Which biaxial strain in the (0001) plane gives Zn3Be2Se2S3 (R3m) the density we want

At what biaxial strain in the (0001) plane does Zn3Be2Se2S3 (R3m) reach a density of 4.38 g/cm³, to within 0.01 g/cm³? I run PET-OMAD-S calculations in UPET 0.3.1 to answer that. The available runs cover -2.25, -1.5, -0.75 and 0 %, with nothing in between.

I start at 0 % and get 4.24 g/cm³.

At this point the result is too low, and stretching a crystal usually lowers its density. That points to -1.5 %, and the run there gives 4.33 g/cm³.

The linear estimate from the last two runs puts the target at about -2.33 %. At -2.25 %, the closest setting I can use, the value is 4.38 g/cm³.

This meets the target 4.38 g/cm³ within the tolerance, so no further runs are needed.